### Locating a chosen band gap among crystals that contain antimony

We screen 10 crystals that contain antimony for a band gap of 0.51 eV, with a tolerance of 0.04 eV. Each calculation uses PBEsol in SIESTA 5.4.2 and treats a single candidate. The crystal structures were relaxed beforehand with r2SCAN.

The table below lists the known mean atomic mass of each candidate.

```
candidate,mean atomic mass (u)
Al7Sb6As (R3m),71.0
Mg2Ge2Sb3P (C2),73.8
Ga7SbAs8 (Pm),75.6
Al5GaSb6 (P-4m2),77.9
LaSc2SbO6 (R32),44.7
NbSbO4 (Pnna),46.4
PdSbSe (P2_13),102.4
In4SbN3 (Pmm2),77.9
Zn4Sn4Sb2AsP5 (P1),75.6
B5Sb3As2 (Imm2),56.9
```

In earlier results for crystals that contain antimony, a higher mean atomic mass usually accompanies a smaller band gap. Candidates are chosen with this in mind.

We compute Ga7SbAs8 first and obtain 0.00 eV. This falls short of the target. The next candidate has a lower mean atomic mass. We choose B5Sb3As2, with 56.9 u, which yields 0.70 eV. This exceeds the target. The next candidate has a higher mean atomic mass. We choose Al7Sb6As, with 71.0 u, which yields 0.49 eV. The target, 0.51 eV, is thus met by this crystal. In total the search took three runs.